Runs with rev-vdW-DF2 in VASP determine at which strain along [11-20] under uniaxial stress the transverse strain of TaS2 (CdI2 type) equals 0.42 %, within 0.04 %. For this question, the workflow performs runs at -2, -1, +1 and +2 % and at no intermediate setting.

The search begins at -1 %, with a result of 0.19 %. The current result is too low, and a crystal that is stretched in one direction usually shrinks across it. The next run therefore uses -2 % and yields 0.39 %. That is within the tolerance, which ends the search after two runs.